Setting the density of PrO2 (fluorite) by varying the pressure

Which pressure gives PrO2 (fluorite) a density of 7.773 g/cm³, allowing 0.020 g/cm³? The answer comes from calculations with PBEsol, run in the unnamed plane-wave code. Runs can only be done at 0, 4, 8 and 12 GPa. Nothing in between is available.

At 0 GPa, the first calculation yields 7.479 g/cm³. So far the result is too low. It is known that pressure raises the density. This points to 8 GPa as the next setting, and it gives 7.779 g/cm³. This lies within the tolerance, and the search ends. For exactly 7.773 g/cm³, interpolation between the runs suggests about 7.84 GPa.